The aim here is to find the biaxial strain in the (010) plane at which Ca2SiO4 (Pnma) has a volume per atom of 14.048 Å³, within 0.030 Å³, using rigid-ion Morse calculations in LAMMPS. Only the settings -1.2, 0, +1.2 and +2.4 % are available for runs in this workflow.

The search begins with a run at −1.2 %. The result is 13.672 Å³. At this point the result is too low. It is known that stretching a crystal usually gives it more volume, so the search moves to 0 %, obtaining 13.853 Å³. A straight line through the last two runs reaches the target at about +1.3 %. The nearest available setting is +1.2 %, which gives 14.036 Å³. This meets the target of 14.048 Å³ within the tolerance, which concludes the search.